# Finding the thickness of a film with (11-20) faces that gives AlBPN (P3m1) a wanted minimum direct gap

We want to find the thickness of a film with (11-20) faces at which AlBPN (P3m1) attains a minimum direct gap of 1.982 eV, to within 0.020 eV. This is done with a series of calculations using r2SCAN in VASP. A run is possible at each of 6.3, 7.9, 9.5 and 11.1 Å, and these are the only settings we can use.

Starting at 6.3 Å, we obtain 2.256 eV.

With the first setting at the end of the range giving a value that is too high, there is only one direction left in which to look. The search therefore continues with 9.5 Å, which yields 1.970 eV.

This lies within the tolerance of the target, so the search ends here.